Here the aim is to find, among 10 crystals that contain silicon, one with a minimum direct gap of 5.48 eV, within 0.20 eV. The calculations use LDA in VASP 6.6.1 and cover one candidate at a time. The geometry of each crystal was relaxed beforehand, using PBEsol. The table below lists the mean atomic mass of each candidate. These values are already known.

| candidate | structure | mean atomic mass (u) |
|---|---|---|
| Si3Ge | Pmm2 | 39 |
| Si2CO6 | C2 | 18 |
| ScInSi2O7 | C2 | 30 |
| Sr2Ca2SiGe | Pmn2_1 | 59 |
| Ti2Pt2SiGe | R3m | 98 |
| Si5Ge | Imm2 | 36 |
| Si3Ge2 | Cm | 46 |
| Si3Ge2 | C2/m | 46 |
| SiO2 | P6_222 | 20 |
| ZrSiO4 | C2/m | 31 |

Earlier work on crystals that contain silicon gives a rule. A higher mean atomic mass mostly means a smaller minimum direct gap. The search follows this rule.

1. First, ScInSi2O7 is calculated. The result is 3.57 eV.
2. This lies below the target. A crystal with a lower mean atomic mass is tried next: Si2CO6, at 18 u. The result is 6.25 eV.
3. A linear estimate from the last two results places the target near a mean atomic mass of 21 u. The closest remaining candidate is SiO2 (20 u). It gives 5.45 eV.

The value is close enough to 5.48 eV. This crystal is therefore the answer.